The aim here is to find the biaxial strain in the (001) plane at which the density of PdPb2 (I4/mcm) comes to 11.62 g/cm³, within 0.01 g/cm³. Each step is a PBE calculation run in SIESTA 5.4.2. Calculations are available only at -1, -0.5, 0, +0.5 and +1 %, so the answer has to be one of these settings.

The search opens with a run at 0 %, which gives 11.68 g/cm³. With the value too high, the relevant fact is that stretching a crystal usually lowers its density. Accordingly the next run uses +0.5 %, giving 11.62 g/cm³. This is within the tolerance, so the search ends here.